**Which of the crystals that contain tantalum has the wanted longitudinal speed of sound**

Which of 13 crystals that contain tantalum has a longitudinal speed of sound of 7.0 km/s, within 0.1 km/s? The longitudinal speed of sound is calculated with PET-OMAD-S in UPET, one candidate at a time. Previous calculations provide the volume per atom of each candidate. They are listed in the table below.

| candidate | volume per atom (Å³) |
|---|---|
| TaNb5CN5 (P3m1) | 10.64 |
| TaW3Si8 (C2/m) | 13.62 |
| TaCu3Te4 (P-43m) | 25.24 |
| TaSi5Ge6 (C2) | 22.02 |
| Ta4C3N (Pm-3m) | 10.82 |
| Ta5W4Mo (P4/mmm) | 16.48 |
| TaAu (P4/mmm) | 16.87 |
| Ta3Nb2N5 (Amm2) | 10.65 |
| TaNbRe2Si8 (P-1) | 13.55 |
| TaNbVC3 (I4mm) | 10.38 |
| TaNbRu6 (P4/mmm) | 14.28 |
| Li2TaNbO6 (R-3) | 10.57 |
| TiTa2VC4 (C2/m) | 10.15 |

Within crystals that contain tantalum, the longitudinal speed of sound has mostly been lower where the volume per atom is larger, according to earlier results. This rule, limited to crystals that contain tantalum, steers the choice of candidates. The first candidate is TaSi5Ge6, with a longitudinal speed of sound of 4.8 km/s. Since the result lies below the target, we turn to a crystal with a smaller volume per atom. This is TaNbRu6, at 14.28 Å³, and it gives 5.9 km/s. That is too low, so the next candidate has a smaller volume per atom: Li2TaNbO6, with 10.57 Å³. It gives 6.6 km/s. Because this is too low, we try TiTa2VC4, which has a smaller volume per atom (10.15 Å³), and obtain 7.0 km/s. With this result the search is complete, and this is the crystal that was looked for.